The share of Sc replaced by Al is varied for ScN (rock salt). The aim is a density of 4.110 g/cm³, with a tolerance of 0.003 g/cm³. Quantum ESPRESSO computes each run with PBEsol. The available settings are 0, 25, 50, 75 and 100 %. No others can be used.

The first run is at 25 %. It gives 4.280 g/cm³. The result exceeds the target. We need a second point to see the trend. At 50 %, the value is 4.183 g/cm³.

The linear estimate from the last two runs is about 69 %. We run the nearest setting, 75 %. The result is 4.116 g/cm³. This moved toward the target but did not reach it. The next setting is 100 %, beyond the last. It yields 4.101 g/cm³. Setting 75 % and setting 100 % sit next to each other. Their results enclose 4.110 g/cm³. Neither is within the tolerance. We report 75 %, which gives 4.116 g/cm³. The target would be reached at about 85 % by linear interpolation.